### Setting the change in volume per atom of Al2Cd4AgIr (R3m) through the choice of pressure

For Al2Cd4AgIr (R3m), which pressure brings the change in volume per atom to -19.459 %, within 0.400 %? Each trial is a PBEsol calculation in VASP 6.6.1. The available settings are 5, 10, 15 and 20 GPa. There are no runs at any other setting.

First run, at 15 GPa: -18.627 %. That is too high, and one run does not tell us which way to go. So a second run at 10 GPa: it gives -10.143 %. That took us further off. On the other side, at 20 GPa, the result is -20.722 %. So the target of -19.459 % is bracketed by the neighbours 15 GPa and 20 GPa, yet both fall outside the tolerance. That ends the search with no setting found. 15 GPa is closest, giving -18.627 %. On a straight line between the two, the target would sit at about 17.0 GPa.